This search finds the pressure that brings the minimum direct gap of Ga3AsP2 (P3m1) to 2.33 eV, with a tolerance of 0.02 eV. All runs were done with GLLB-SC in GPAW. Before these calculations, all structures had been relaxed with PBEsol. Only the settings 0, 2, 4, 6 and 8 GPa can be used here, so any value in between has to be judged from these runs.

The first run, at 0 GPa, gives 2.16 eV.

We began at the edge of the range of settings, and the value fell short. The search can only continue on the remaining side, and the next candidate is 2 GPa, giving 2.27 eV.

From a linear estimate through the last two points, the target should be reached at roughly 3.1 GPa. Running at the nearest setting, 4 GPa, gives 2.36 eV.

Between the neighbouring settings 2 GPa and 4 GPa the result passes through the target of 2.33 eV, but neither setting lands inside the tolerance. The best available is 4 GPa, giving 2.36 eV. A straight-line estimate places the crossing near 3.3 GPa.